# Density among crystals that contain rhodium

The candidates are 16 crystals that contain rhodium. The goal is a density of 11.8 g/cm³, within 0.2 g/cm³. We calculate the density of one candidate after another, with PET-OMat-S in UPET 0.3.1.

The mean atomic mass of each candidate is already known:

```
candidate    structure  mean atomic mass (u)
V2CrRh5             Cm                  83.6
Al2Co2CuRh       P-4m2                  56.4
AlAgPtRh          Pmmm                 108.2
LaRh2As2        P4/nmm                  98.9
Al4Pt3Rh            R3                  99.5
RhPb         NiAs type                 155.1
Al3PtRhRu         P4mm                  80.0
MnGaRh2        Heusler                  82.6
Nb6CoRh           Pm-3                  89.9
Al6CuPt3Rh2       Cmmm                  84.7
CoRhMo6           Pm-3                  92.2
Co4NiRh             Cm                  66.2
CuRh         CsCl type                  83.2
Al2NiRh           P3m1                  53.9
Al3NiRhIr         P4mm                  72.5
HfRhGe           P-62m                 118.0
```

Earlier results for crystals that contain rhodium help here. In these, the density is mostly higher when the mean atomic mass is higher.

1. Al6CuPt3Rh2 is calculated first. Its density is 10.0 g/cm³.
2. The result is below the target. We pick a crystal with a higher mean atomic mass. This is AlAgPtRh, at 108.2 u. It gives 11.8 g/cm³.

So this is the crystal we wanted. It meets 11.8 g/cm³.